### Search over biaxial strain in the (0001) plane for a chosen in-plane stress of Ti3Ta3Si2C4 (P3m1)

The aim is to find the biaxial strain in the (0001) plane that brings the in-plane stress of Ti3Ta3Si2C4 (P3m1) to −4.69 GPa, with a tolerance of 0.50 GPa. Runs were done with PBE in the unnamed code. Only a fixed set of settings can be used for the runs, namely -1.6, -0.8, +0.8 and +1.6 %.

The initial run was done at +0.8 % and yields 2.72 GPa. The value so far is too high. Since more stretching needs more tensile stress, the next run uses −1.6 %, which gives −4.80 GPa. That lies within the tolerance, and no further runs were needed. An interpolation between the calculated points places exactly −4.69 GPa at roughly −1.565 %.